Using PBE in GPAW 26.7.0, candidates from 13 films with (101) faces are calculated one after another until one has an ionisation energy of 4.62 eV, within 0.09 eV. Structural relaxation used a different method, PBEsol.

The table lists the band gap of every candidate, taken from earlier calculations.

| candidate | crystal structure | film | band gap (eV) |
|---|---|---|---|
| InTe(101) | I4/mcm | 5.4 Å | 0.55 |
| ZnGa2S4(101) | I-42m | 18.6 Å | 1.95 |
| GaTlTe2(101) | I4/mcm | 10.5 Å | 0.51 |
| TiO2(101) | I4_1/amd | 10.5 Å | 2.56 |
| In2CdSe4(101) | I-42m | 5.2 Å | 1.40 |
| TeO2(101) | P4_32_12 | 8.1 Å | 2.34 |
| HfO2(101) | P4_2/nmc | 11.7 Å | 4.21 |
| InTlSe2(101) | I4/mcm | 10.4 Å | 1.22 |
| Bi2SeO2(101) | I4/mmm | 11.1 Å | 1.35 |
| HfGeO4(101) | I4_1/a | 8.8 Å | 3.33 |
| PtS(101) | P4_2/mmc | 12.1 Å | 0.40 |
| Zr4HfO10(101) | I4/m | 8.5 Å | 3.80 |
| NaInTe2(101) | I4/mcm | 8.1 Å | 1.11 |

Earlier results show a pattern for films with (101) faces. Those with a larger band gap mostly also have a higher ionisation energy, which guides the next pick.

1. First: InTlSe2(101), with an ionisation energy of 4.75 eV.
2. Too high. Next comes NaInTe2(101), with a smaller band gap of 1.11 eV, giving 4.93 eV.
3. This runs against the rule of thumb: NaInTe2(101) lands further from the target. Band gap is not the only factor. Since the value is too high, we look for a smaller band gap. InTe(101) has 0.55 eV. It gives 4.62 eV.

That matches the target of 4.62 eV, so this is the crystal sought. The search ends after three runs.